We wanted to find the pressure at which the lattice parameter a of HfTeSe (C2/m) came to 13.820 Å, within 0.030 Å, and answered this with rVV10 calculations in the unnamed code. Runs could be carried out only at 0, 2, 4 and 6 GPa, so the search was restricted to these settings.

At 0 GPa, the first calculation gave 14.523 Å.
The result so far was too high. Since pressure usually shortens the lattice parameters, the next run used 4 GPa, which gave 13.977 Å.
Drawing a straight line through the last two results, we estimated the target at about 5.2 GPa. We ran at 6 GPa, the nearest available setting, and obtained 13.827 Å.
This fell within the tolerance, so the search was complete after three runs.